This search covers 16 crystals of space group P3m1 that contain selenium and targets a minimum direct gap of 0.19 eV within 0.04 eV. The minimum direct gap is calculated for each candidate in turn, with PBE+D3(BJ) in VASP. For each candidate, the volume per atom is already known from earlier calculations:

```
candidate,volume per atom (Å³)
TiSn2Se3S3,22.65
Mo4TeSe3S4,18.95
W3MoTe2Se6,20.89
PtSn2Se2S4,21.74
Sn5SeS9,22.82
TiSn3Se6S2,23.78
Zr2Se3S,23.73
W4Se7S,19.54
ZnPbSeS,25.23
ZrHf2Se3S3,22.91
Pt2Sn2SeS7,20.36
Hf5Se8S2,23.69
Hf3PtSe5S3,22.43
Bi3As3Te4Se2,27.89
Mo2Te3Se,22.96
Ga4In4Se7S,26.50
```

Among crystals of space group P3m1 that contain selenium, a larger volume per atom has mostly gone with a smaller minimum direct gap in earlier results. We use this to pick candidates. The first candidate is Zr2Se3S, with a minimum direct gap of 0.89 eV. To bring the value down, the search moves to a larger volume per atom and takes Bi3As3Te4Se2 (27.89 Å³), which gives 0.19 eV. Bi3As3Te4Se2 meets the target with 0.19 eV, after two runs.